Crystals that contain gold: screening by maximum atomic spin moment

Candidates are 14 crystals that contain gold. Want maximum atomic spin moment at 0.681 μB, within 0.100 μB. PBEsol in SIESTA, one at a time.

Density of states near the Fermi level of the candidates, from earlier calculations:

| candidate | structure | DOS within 0.2 eV of the Fermi level (states/eV per atom) |
|---|---|---|
| Ni3Au | R-3m | 1.50 |
| InCoAu | P6_3/mmc | 0.98 |
| CrAu3 | Cu3Au type | 0.41 |
| FeCo2Au4 | R-3m | 1.06 |
| Fe2CoAu | Pmmm | 0.74 |
| MnAu2 | I4/mmm | 0.30 |
| NiAu | R-3m | 1.31 |
| MnZn2Au | P4/mmm | 0.44 |
| MnAu5 | Cmmm | 0.37 |
| Co2AuSn | P4/mmm | 0.88 |
| VAuSeO | Pmm2 | 0.56 |
| InCoAu2 | P3m1 | 0.91 |
| MnAu2Sn | Heusler | 0.29 |
| LaMnAu2 | P4/mmm | 0.63 |

Earlier results on crystals that contain gold: as the density of states near the Fermi level rises, the maximum atomic spin moment mostly falls. A higher density of states near the Fermi level usually means a smaller maximum atomic spin moment. This guides which candidate to try.

First candidate: MnAu2. Maximum atomic spin moment: 3.853 μB.

Over target, so higher density of states near the Fermi level next. Candidate FeCo2Au4, density of states near the Fermi level 1.06 states/eV per atom. Result: 2.874 μB.

The value is too high. With a higher density of states near the Fermi level of 1.50 states/eV per atom, Ni3Au is next and gives 0.668 μB.

So this crystal meets the target of 0.681 μB. Search finished after three runs.